**Screening crystals that contain gallium for Debye temperature**

Calculations with PET-OMat-S in UPET 0.3.1, done one candidate at a time, are used to find which of 11 crystals that contain gallium has a Debye temperature of 256.17 K within 10.00 K.

From earlier calculations, the mean nearest-neighbour distance of every candidate is already known:

| candidate | structure | mean nearest-neighbour distance (Å) |
|---|---|---|
| Ga3In2SbAs4 | Cm | 2.5443 |
| ScGa2InB4N8 | C2 | 1.7155 |
| GaInCdSiAs4 | I-4 | 2.4790 |
| Ga3In4Sb7 | R3m | 2.7652 |
| Ga2In3As2P3 | R3m | 2.4884 |
| Ga12W | Im-3 | 2.7823 |
| MgMn6Al2GaAs3 | P-6m2 | 2.5576 |
| Sr3GaN3 | P6_3/m | 2.1951 |
| RbGa6Au4 | P-6m2 | 2.7834 |
| GaIn2Sb2As | Imm2 | 2.6576 |
| GaFe4S8 | F-43m | 2.2381 |

Earlier results for crystals that contain gallium show that those with a larger mean nearest-neighbour distance mostly have a lower Debye temperature. This guides the choice among the candidates.

The first candidate is Ga12W, with a Debye temperature of 232.06 K.

With the result too low, Ga3In4Sb7 is chosen for its smaller mean nearest-neighbour distance of 2.7652 Å. It returns 197.35 K.

Ga3In4Sb7 does not follow the rule of thumb: its result lies further from the target. The mean nearest-neighbour distance is only part of the picture. Since the result falls short of the target, GaIn2Sb2As follows, its mean nearest-neighbour distance being smaller at 2.6576 Å. The result is 214.72 K.

A straight line through the last two results puts the target at a mean nearest-neighbour distance of about 2.4008 Å. Of the remaining candidates, GaInCdSiAs4 comes nearest (2.4790 Å) and gives 275.79 K.

Joining the two latest results by a straight line points to a mean nearest-neighbour distance of roughly 2.5364 Å. Ga3In2SbAs4, with 2.5443 Å, is nearest among those left and yields 260.63 K.

This crystal matches the target of 256.17 K and is the one that was looked for. The search ends after five runs.